On the choice of biaxial strain in the (10-10) plane that gives SiGe2Sn (R3m) a desired volume per atom

Calculations with PBEsol in VASP are used to determine the biaxial strain in the (10-10) plane at which SiGe2Sn (R3m) attains a volume per atom of 24.944 Å³, to within 0.030 Å³. Runs are possible at no settings other than -1, -0.5, 0, +0.5 and +1 %, so the question can be answered only to within the spacing of this set.

The first run, at -1 %, gives 24.427 Å³. It is known that stretching a crystal usually gives it more volume. With the current value too low, this fixes the side on which the search must continue, and the run with -0.5 % returned 24.596 Å³. Drawing a straight line through the last two points, one expects the target near +0.53 %. The run at +0.5 %, the nearest setting to this, yields 24.936 Å³. The value is within the tolerance, so the search stops at this point.